The aim was to identify the biaxial strain in the (001) plane at which ZrCS (C2/m) has a strain normal to the plane of 0.69 %, within 0.10 %. To this end, PET-OMat-S calculations were carried out with UPET. Runs can be performed only at the settings -2, -1, +1 and +2 %, and no intermediate values are accessible.

At +2 %, a value of −1.43 % was obtained. The value obtained so far was too low. Since a crystal that is stretched in a plane usually gets thinner across it, the search moved to +1 %, which gave −0.74 %. A straight line through the last two runs reaches the target at about −1.1 %. The nearest available setting, −1 %, gave 0.66 %. The deviation from the target of 0.69 % is smaller than the tolerance, and the search was stopped at this point.